# Finding a crystal of the desired effective hole mass among crystals that contain chlorine

Calculations with r2SCAN in VASP were made one candidate at a time to find which of 11 crystals that contain chlorine had an effective hole mass of 0.9 mₑ, with a tolerance of 0.1 mₑ.

Values of the band gap, known for each candidate from earlier work, are given in the table below.

```
candidate	band gap (eV)
LiTlCl3 (Fm-3m)	1.06
Na2Zr3Cl8 (R3m)	0.64
In4BrCl3 (Cm)	1.37
K2AuSbCl6 (Fm-3m)	0.33
CsInCl2 (Cmcm)	1.74
K2BrClO6 (R3m)	4.78
Rb2Au2I3Cl3 (P1)	0.43
CsGaCl3 (Fm-3m)	2.03
Ag2PtCl6 (Fm-3m)	1.66
K2YAuCl6 (Fm-3m)	2.59
CsRbAgAsCl6 (F-43m)	1.45
```

Earlier results for crystals that contain chlorine had shown that those with a larger band gap mostly had a larger effective hole mass, and this guided the choice.

The search began with CsInCl2, which gave 0.6 mₑ. Too low a value led to CsGaCl3, whose band gap of 2.03 eV was larger. The calculation gave 0.7 mₑ. A straight line through the last two results put the target at a band gap of about 2.61 eV. Of the candidates left, K2YAuCl6 came nearest, at 2.59 eV, and it gave 0.9 mₑ. This crystal matched the target, and the search was complete after three runs.